**Searching crystals of three elements for a given minimum direct gap**

In this exercise we search among 13 crystals of three elements for one whose minimum direct gap is 2.56 eV within 0.10 eV. Each candidate is calculated in turn with PBEsol in FLEUR MaX-R8.1. Each candidate is listed below together with its mean atomic mass, which is known beforehand.

| candidate | mean atomic mass (u) |
|---|---|
| PbZrO3 (cubic perovskite) | 69.3 |
| HfSi3O8 (P2/m) | 32.6 |
| CsMgCl3 (P6_3/mmc) | 52.7 |
| K2CaH4 (I4/mmm) | 17.5 |
| Ba2ZrO4 (I4/mmm) | 61.4 |
| MgCd2S3 (I-4m2) | 57.6 |
| AlB2N3 (I-4m2) | 15.1 |
| HfSn2O6 (P-3m1) | 56.9 |
| Y2InN3 (P-3m1) | 55.8 |
| Sn3PbO8 (Cmmm) | 57.6 |
| Zn4CdS5 (R3m) | 53.4 |
| YAlO3 (P6_3/mmc) | 32.8 |
| BaSnS3 (P6_3/mmc) | 70.4 |

For crystals of three elements, earlier results indicate that mean atomic mass and minimum direct gap mostly run against each other. A higher mean atomic mass tends to mean a smaller value of minimum direct gap, and we let this steer the search. The search opens with CsMgCl3, whose minimum direct gap is 5.23 eV. Since the result is too high, we choose BaSnS3, whose mean atomic mass of 70.4 u is higher. The calculation gives 0.44 eV. The straight line through the two latest results meets the target at a mean atomic mass of about 62.6 u. Among the remaining crystals Ba2ZrO4, with 61.4 u, is closest, and its result is 3.17 eV. This is too high, so we turn to a crystal with a higher mean atomic mass: PbZrO3, whose mean atomic mass is 69.3 u. It gives 2.36 eV. We now check whether any candidate remains worth computing. The results collected so far, interpreted through the rule that guided the search, indicate that the wanted crystal has a mean atomic mass between 61.4 u and 69.3 u. Among the untried candidates there is none with a mean atomic mass in that range, so the search for 2.56 eV ends here after four runs. The closest value we reached was 2.36 eV, belonging to PbZrO3.